Using r2SCAN in Quantum ESPRESSO 7.5, I vary the pressure until the Fermi velocity of NbMo (Cmmm) is 8.549 ×10⁵ m/s to within 0.050 ×10⁵ m/s. All geometries come from an earlier relaxation with PBE. My runs have to be done at one of 0, 4, 8 and 16 GPa.

Run 1 at 0 GPa: 7.612 ×10⁵ m/s.

My starting point was already at the end of the range, and the result there was too low. That leaves only one direction to go, so the next run was 8 GPa, which gave 8.127 ×10⁵ m/s.

Drawing a straight line through the last two points puts the target near 14.6 GPa. At 16 GPa, the nearest available, the result is 8.567 ×10⁵ m/s.

Good enough: the result is within tolerance, and I made three runs in total.

All runs from this entry, in the order I carried them out, are in the table below.

| pressure (GPa) | mean Fermi velocity (×10⁵ m/s) |
|---|---|
| 0 | 7.612 |
| 8 | 8.127 |
| 16 | 8.567 |